## Tuning the volume per atom of SiGe2Pb (P3m1) by strain along [1-100] under uniaxial stress

For SiGe2Pb (P3m1), the question is which strain along [1-100] under uniaxial stress gives a volume per atom of 25.828 Å³, with a tolerance of 0.020 Å³. The runs use PBEsol in VASP 6.6.1. Calculations are available only at -2.4, -1.6, -0.8 and 0 %.

A first run at 0 % yields 25.996 Å³. So far the value is too high. It is known that stretching a crystal usually gives it more volume, and this points to -0.8 % as the next setting. The calculation there gives 25.890 Å³. On a straight line through the last two runs, the target falls at roughly -1.27 %. The next run is therefore at -1.6 %, which gives 25.785 Å³. No available setting meets the target of 25.828 Å³. Its value lies between the results for the neighbouring settings -1.6 % and -0.8 %, but both miss the tolerance. The nearest is -1.6 %, at 25.785 Å³, and a linear interpolation places the target at about -1.27 %.

The table below lists all of these runs in the order in which they were made.

| strain (%) | volume per atom (Å³) |
|---|---|
| 0 | 25.996 |
| -0.8 | 25.890 |
| -1.6 | 25.785 |